## Na2SrSnO4 (P-6m2): finding the strain along [0001] under uniaxial stress that gives the wanted minimum direct gap

For Na2SrSnO4 (P-6m2), which strain along [0001] under uniaxial stress gives a minimum direct gap of 2.390 eV? A result within 0.006 eV counts. We find out with HSE06@PBE in GPAW. The crystal structures were relaxed beforehand with a different method, PBE. Only a fixed set of settings can be run: -1.6, -0.8, 0, +0.8 and +1.6 %.

Our first setting is 0 %. It gives 2.449 eV. Too high. We do not yet know which way the setting should move. A second run at +0.8 % gives 2.478 eV. From the last two runs, a linear estimate puts the target at about −1.63 %. We take −1.6 %, the closest available. It gives 2.388 eV. That falls within the tolerance. We are done after three runs.